For Al (fcc), the question is which isotropic strain gives a volume per atom of 17.5 Å³, within 0.1 Å³. Calculations with PBE, run in the unnamed code, are used to answer it. The runs were limited to -3, -2.5, -2, -1.5, -1, -0.5, 0, +0.5, +1, +1.5, +2, +2.5 and +3 %, and any answer has to be chosen from among these settings.

The search starts at 0 %, and the value there is 16.5 Å³. The value so far is too low. Since a stretched lattice has more volume per atom, the next setting to try is +3 %, which gives 18.0 Å³. A linear estimate from the last two results puts the target near +2.00 %. We run the closest available setting, +2 %, and obtain 17.5 Å³. Since this lies within the tolerance, the search is finished.